We wish to determine the pressure that brings the density of Li3Sb (Fm-3m) to 3.631 g/cm³, to within 0.020 g/cm³. The calculations are made in UPET 0.3.1 with PET-OMAD-S. The calculations can be carried out only at the following settings: 0, 1.5, 3 and 4.5 GPa.

At 0 GPa, the calculated value is 3.473 g/cm³. The current value is too low. From physics we expect the following: pressure raises the density. Following this, we continue with 3 GPa and obtain 3.756 g/cm³. If we draw a straight line through the last two runs, it meets the target at roughly 1.7 GPa. We therefore take the nearest available setting, 1.5 GPa, and obtain 3.622 g/cm³. This is within the tolerance of the target, so the search ends here after three runs.